**Matching a set value of volume per atom in a screen of crystals of three elements**

It was to be determined which of 12 crystals of three elements has a volume per atom of 15.8 Å³ within 0.7 Å³. Candidates were calculated one after the other using MACE at the MACE-MPA-0 level.

The mean atomic mass, already known for each candidate, is listed in the following table.

| candidate | structure | mean atomic mass (u) |
|---|---|---|
| K2AgI3 | P-3m1 | 94.5 |
| La2CrO6 | I-42m | 47.3 |
| Na5In3O4 | C2/m | 43.6 |
| Y2AsTe | R-3m | 95.1 |
| GeTeSe4 | Cmmm | 86.0 |
| Zn2NiTe3 | Imm2 | 95.4 |
| HfSiO4 | I4_1md | 45.1 |
| LaAl7Au3 | R-3c | 83.5 |
| HfVO4 | P-4m2 | 48.9 |
| LaYO3 | Pnma | 55.2 |
| Hf2Al3Au | R-3m | 105.8 |
| Hf5SnN8 | R-3m | 80.2 |

For crystals of three elements, it was found earlier that the volume per atom is mostly larger where the mean atomic mass is higher. This trend is used in selecting candidates. The calculations began with HfSiO4, whose volume per atom came out as 10.3 Å³. A result below the target was obtained, so LaYO3 was selected, having a higher mean atomic mass of 55.2 u. The calculation gave 15.5 Å³. The target of 15.8 Å³ is thus met within the tolerance, and the search is concluded after two runs.